**Screening crystals of space group I4mm by Fermi velocity**

We want to find, among 12 crystals of space group I4mm, one with a Fermi velocity of 4.0 ×10⁵ m/s give or take 0.1 ×10⁵ m/s. Each candidate is calculated in turn using SIESTA with PBE. Before these calculations, the crystal structures had been relaxed with PBEsol. For every candidate the mean atomic mass is known in advance, as shown here.

| candidate | mean atomic mass (u) |
|---|---|
| AlFeMo | 59.6 |
| AlCoNi | 48.2 |
| ZrHfCu | 111.1 |
| CoIrRu | 117.4 |
| CoNiPd | 74.7 |
| YNbPd | 96.1 |
| AlCoAg | 64.6 |
| CoNiCu | 60.4 |
| CoNiRu | 72.9 |
| FeCoNi | 57.8 |
| ZrTaCu | 111.9 |
| CoRhRu | 87.6 |

Previous results for crystals of space group I4mm show Fermi velocity mostly increasing with mean atomic mass, so the candidates are chosen with that in mind.

The first candidate is CoNiRu, and its Fermi velocity comes out at 3.0 ×10⁵ m/s.

Too low, so we pick a candidate with a higher mean atomic mass. ZrHfCu has 111.1 u and gives 4.1 ×10⁵ m/s.

The result lies within the tolerance, which makes this crystal the answer.